This search varies the biaxial strain in the (010) plane for W3Si4Ge2 (Fmm2). The target is a mean nearest-neighbour distance of 2.606 Å, give or take 0.002 Å. The calculations use PET-MAD-S 1.6 in UPET 0.3.1. We can run at -1.6, -0.8, 0, +0.8 and +1.6 %. No other settings are possible.

First run: at 0 %, the value is 2.602 Å. The current value is too low. The next setting follows from physics, because stretching a crystal usually moves its atoms apart. We choose +0.8 %. It yields 2.607 Å. This is within the tolerance of the target, 2.606 Å. The search ends here, after two runs.